The task is to find the biaxial strain in the (001) plane at which the density of Ni2Pd2Si3Ge (Pm) reaches 7.206 g/cm³, within 0.007 g/cm³. We answer this with PBE calculations in CP2K 2026.2. Runs can only be done at the following settings: -1.5, -1, -0.5 and 0 %.

Starting at -0.5 %, we obtain 7.193 g/cm³. A value that is too low has to be corrected, and because stretching a crystal usually lowers its density, the correction means going to -1.5 %. That run gives 7.259 g/cm³. The runs at -1.5 % and -0.5 % bracket the target. We go to -1 %, between them, and get 7.226 g/cm³. The target of 7.206 g/cm³ lies between the results for the neighbouring settings -1 % and -0.5 %, but neither result is within the tolerance. The closer of the two is -0.5 %, with 7.193 g/cm³. A straight line between the two results reaches 7.206 g/cm³ at about -0.70 %.

The table below lists every run described above, in the order in which it was made.

```
strain (%),density (g/cm³)
-0.5,7.193
-1.5,7.259
-1,7.226
```